The question here is which strain along [0001] under uniaxial stress brings the band gap of GaAlP2 (P3m1) to 1.20 eV, with a tolerance of 0.01 eV. The runs were done with LDA in VASP. Runs are possible only at the following settings: -1.5, 0, +1.5 and +3 %.

Our first run is at 0 %. It yields 1.36 eV. Too high so far, and with one point the direction is unknown. The run at +3 % gives 1.20 eV. The result lies within the tolerance, and the search is done after two runs.